Exercise: at which strain along [111] under uniaxial stress does the volume per atom of GaP (zinc blende) reach 20.020 Å³, within 0.030 Å³? Calculations with PBEsol in VASP answer this. Runs are possible only at -2, -1, 0, +1 and +2 %.

We begin at -1 % and obtain 19.946 Å³. With the value too low and given that stretching a crystal usually gives it more volume, the search moves to 0 %. Result: 20.071 Å³. No setting meets the tolerance. The target 20.020 Å³ lies between the results for the neighbours -1 % and 0 %, but neither is close enough. The nearer is 0 %, with 20.071 Å³, and a straight line between the two reaches 20.020 Å³ at about -0.4 %.